This example shows how to search 13 single layers for an electron affinity of 4.2 eV, to within 0.1 eV, by calculating the electron affinity of one candidate at a time with PBEsol in Quantum ESPRESSO.

From earlier calculations we already know the band gap of each candidate:

| candidate | band gap (eV) |
|---|---|
| Sc2Te2Se | 0.528 |
| NbReS4 | 1.411 |
| TiSnO3 | 2.212 |
| GeSnSe2 | 0.967 |
| Na2SnH6O6 | 3.989 |
| Hf3Se5S | 0.841 |
| MgBi2Se4 | 0.934 |
| VCrCl6 | 0.000 |
| CaMg2Br6 | 4.597 |
| ZnCl2 | 4.633 |
| Pt2SnTe2Se2S2 | 1.270 |
| Tl2S | 1.278 |
| TiCdBr3Cl3 | 1.655 |

In earlier results for single layers, the band gap and the electron affinity mostly move in opposite directions, with a larger band gap going with a smaller electron affinity. This tells us which candidate to pick. Our first calculation is for Tl2S, and it gives 3.5 eV. Since the value is too low, we look for a smaller band gap. Sc2Te2Se has 0.528 eV, and its result is 5.1 eV. A straight line through the last two results puts the target at a band gap of about 0.950 eV. Of the crystals left, MgBi2Se4 comes nearest, with 0.934 eV, and it gives 4.2 eV. The result is near enough to 4.2 eV, and this crystal is the one we wanted.